**The density of crystals that contain niobium and selection of a candidate with the target value**

Which of 11 crystals that contain niobium has a density of 5.838 g/cm³, within 0.200 g/cm³, was determined by calculating the density of the candidates one by one with r2SCAN in VASP 6.6.1. The mean atomic mass of each candidate, which is already known, is listed in the following table.

| candidate | structure | mean atomic mass (u) |
|---|---|---|
| NbW3Si8 | P2/m | 72.4 |
| Ta5Nb | P2/m | 166.3 |
| TaNb2P2C | Cm | 73.5 |
| Ta3NbC5 | Cm | 77.3 |
| Nb5Ga2W | P-4m2 | 98.5 |
| TiTaNbN3 | C2/m | 60.6 |
| NbCu6Mo | P-6m2 | 71.3 |
| Li7NbO6 | R3 | 17.0 |
| Nb2MoO8 | Cmm2 | 37.3 |
| TiTa2NbC4 | C2/m | 68.8 |
| Ba3Nb2SnO9 | P6_3/mmc | 57.4 |

The choice of the next candidate was based on earlier results for crystals that contain niobium, according to which a higher mean atomic mass is mostly accompanied by a higher density.

1. The first candidate was Li7NbO6, for which a density of 3.091 g/cm³ was obtained.
2. Since the value fell short of the target, Ba3Nb2SnO9, with a higher mean atomic mass of 57.4 u, was calculated next, yielding 5.839 g/cm³.

With this value, the crystal sought was found, and no further candidates were examined.